## Searching crystals that contain oxygen for a target onset of strong absorption

This section searches 9 crystals that contain oxygen for an onset of strong absorption of 5.8 eV, with a tolerance of 0.1 eV. Each candidate is calculated in turn with TASK using VASP. Structural relaxation preceded these calculations and was performed with HSE06.

Earlier calculations give the band gap of each candidate, listed in the following table.

| candidate | band gap (eV) |
|---|---|
| Ba2SnO4 (I4/mmm) | 4.3 |
| BaO (NiAs type) | 4.0 |
| TiSnO3 (P4mm) | 1.8 |
| Mg5HgO6 (P-6m2) | 0.7 |
| Ti2SnPbO6 (I4mm) | 2.0 |
| Ba2TaBiO6 (C2/m) | 3.5 |
| Ca2GeO4 (I4/mmm) | 5.0 |
| PbTiO3 (P4mm) | 2.9 |
| MgSiO3 (R-3) | 8.9 |

Within crystals that contain oxygen, earlier results link a larger band gap to a higher onset of strong absorption in most cases. The candidates are chosen accordingly.

For TiSnO3, the first candidate, the calculation gives 3.2 eV.

This result is too low, so the next candidate has a larger band gap: Ca2GeO4, with 5.0 eV. It gives 6.4 eV.

A straight line through the last two results places the target at a band gap of about 4.4 eV. Of the remaining candidates, Ba2SnO4 comes closest with 4.3 eV, and it gives 5.5 eV.

Taken together with the rule that guided the search, the results so far place the band gap of the wanted crystal between 4.3 eV and 5.0 eV. None of the untried candidates has a band gap in that interval, so the search ends here after three runs. The closest result was that of Ba2SnO4, at 5.5 eV.